# Finding the right density among crystals of two elements

Here we search 10 crystals of two elements for a density of 4.447 g/cm³. The tolerance is 0.400 g/cm³. We calculate one candidate after the other with r2SCAN+rVV10 in the unnamed plane-wave code.

Here is the mean atomic mass of each candidate. These values are already known.

| candidate | structure | mean atomic mass (u) |
|---|---|---|
| AlNi | CsCl type | 42.84 |
| MoB | I4_1/amd | 53.38 |
| TaC | zinc blende | 96.48 |
| MgCl2 | R-3m | 31.74 |
| CO2 | Cmce | 14.67 |
| Hf2Cd | I4/mmm | 156.46 |
| TiAg | P4/nmm | 77.87 |
| MoSi2 | Cmcm | 50.71 |
| GeSe | Pnma | 75.80 |
| CuRh | WC type | 83.23 |

To choose, we use what earlier results show for crystals of two elements. Those with a higher mean atomic mass mostly have a higher density as well.

We begin with CuRh and get 10.830 g/cm³.

The result is too high. We move to a lower mean atomic mass and take CO2 (14.67 u). It gives 1.808 g/cm³.

A linear estimate through the last two points gives a mean atomic mass of about 34.72 u. Among the remaining crystals, MgCl2 is nearest (31.74 u). We get 2.379 g/cm³.

This is too low, so we go to a crystal with a higher mean atomic mass. That is MoB, with 53.38 u. Its result is 8.652 g/cm³.

The linear estimate from the last two results is a mean atomic mass of about 38.87 u. AlNi, at 42.84 u, is the nearest one left. Its result is 6.103 g/cm³.

After five runs, the search stops here without a match. The results so far, read together with the rule that guided the search, put the wanted mean atomic mass between 31.74 u and 42.84 u. None of the untried candidates falls in that range. The closest result was for AlNi, at 6.103 g/cm³.